This search addresses the pressure at which CoPdPtSi3 (P4mm) attains a mean nearest-neighbour distance of 2.463 Å (tolerance 0.003 Å), using VASP at the PBEsol level. Calculations were restricted to 0, 5, 10, 15 and 20 GPa.

The search is started at 0 GPa, where 2.515 Å is obtained. Because pressure usually brings the atoms closer together and the current value was too high, 5 GPa was chosen for the next run, giving 2.497 Å. Linear estimation based on the last two runs gives a setting of about 14.4 GPa. The run at 15 GPa, the closest available, results in 2.464 Å. With this value, the target of 2.463 Å is reached within the tolerance after three runs, and the search was stopped.